**Searching among crystals with the Heusler structure for a given lattice parameter a**

Which of 10 crystals with the Heusler structure has a lattice parameter a of 5.59 Å, within 0.06 Å? The lattice parameter a is calculated with PET-OMat-S in UPET 0.3.1, one candidate at a time.

Each candidate comes with a known mean atomic mass, listed below.

| candidate | mean atomic mass (u) |
|---|---|
| LiCo2Ge | 49 |
| MnRu2Si | 71 |
| AlCo2Mo | 60 |
| Al2RhIr | 87 |
| TaFeRu2 | 110 |
| LaCeMg2 | 82 |
| Mn2MoSi | 58 |
| NdSmZn2 | 106 |
| Al2FeRh | 53 |
| ScInAg2 | 94 |

The choice is guided by earlier results for crystals with the Heusler structure: where the mean atomic mass is higher, the lattice parameter a is mostly larger as well.

1. For MnRu2Si, the first candidate, the lattice parameter a is 5.91 Å.
2. The value is too high, so AlCo2Mo is tried next for its lower mean atomic mass of 60 u. It gives 5.88 Å.
3. This is more than the target, which points toward a lower mean atomic mass. Al2FeRh, with 53 u, gives 5.87 Å.
4. This is above the target. A candidate with a lower mean atomic mass should help, and LiCo2Ge has one, at 49 u. Its result is 5.61 Å.

The search therefore ends here with the crystal sought.